The question was at which biaxial strain in the (110) plane the minimum direct gap of Na2O (antifluorite) comes to 4.28 eV, within 0.01 eV. I answered it by calculations with TASK in GPAW. The structures were not relaxed in these calculations but had been relaxed with PBEsol before. As it stands, we can compute results at 0, +0.8, +1.6 and +2.4 % and at no other settings.

The starting point was 0 %, where the result was 4.34 eV. With the extreme setting of the first run giving too high a result, every remaining candidate lay on a single side of it. Of these, +0.8 % was tried next, and the calculation returned 4.28 eV. At +0.8 % the value of 4.28 eV meets the target of 4.28 eV, and the search was complete after two runs.